At what biaxial strain in the (0001) plane does the strain normal to the plane of Li14P2N6O3 (P-3) come to -0.63 %, within 0.10 %? Calculations with PBEsol in VASP answer this. Results are available solely for -2.4, -1.2, +1.2 and +2.4 %.

Run one, at -2.4 %, gives 1.33 %. The result is too high, and because a crystal that is stretched in a plane usually gets thinner across it, the correction points toward -1.2 %. The run there gives 0.66 %. A straight line through the last two runs reaches the target at about +1.1 %, and the nearest available setting, +1.2 %, gives -0.65 %. This meets the target within the tolerance and concludes the search.